### Selection of a crystal with a target formation energy from crystals of space group R-3m that contain oxygen

The question addressed here is which of 11 crystals of space group R-3m that contain oxygen has a formation energy of -2.799 eV/atom, within 0.060 eV/atom. The formation energy is calculated with WC in SIESTA 5.4.2, one candidate at a time. Prior to the search, the mean atomic mass of each candidate is known. These values are given below.

| candidate | mean atomic mass (u) |
|---|---|
| Ca2Pt3O8 | 61.03 |
| MgO | 20.15 |
| MgMn4O8 | 28.62 |
| KLaO2 | 52.50 |
| Ba2MgB2O6 | 37.87 |
| Ba2SO | 80.68 |
| Sr2SO | 55.82 |
| KYO2 | 40.00 |
| KScO2 | 29.01 |
| Sr3Bi2O8 | 62.22 |
| RbBiO2 | 81.61 |

For crystals of space group R-3m that contain oxygen, earlier results indicate that the formation energy is mostly higher where the mean atomic mass is higher. The choice of the next candidate follows this.

1. A first calculation for Sr3Bi2O8 yields -1.741 eV/atom.
2. The result lies above the target. Moving to a lower mean atomic mass, the next candidate is MgMn4O8, at 28.62 u, and it gives -2.019 eV/atom.
3. Since the value is too high, a candidate with a lower mean atomic mass follows, namely MgO with 20.15 u. The calculation gives -2.817 eV/atom.

Having reached the target after three runs, the search ends with this crystal.